Adjustment of biaxial strain in its plane to reach a specified film height for Sb2Te2Se (single layer)

A target film height of 7.044 Å for Sb2Te2Se (single layer), within 0.010 Å, is approached by varying the biaxial strain in its plane, with each run computed using PBEsol in VASP. The search was confined to the discrete settings 0, +1.2, +2.4 and +3.6 %.

At 0 %, a value of 7.226 Å is obtained. The value from the first run at an extreme setting was found to be too high, which left settings on one side only. +1.2 % was taken next and gave 7.136 Å. A linear estimate from the last two runs places the target near +2.4 %, so the closest available setting, +2.4 %, is used next and yields 7.050 Å. This result is within the tolerance, so the search was concluded.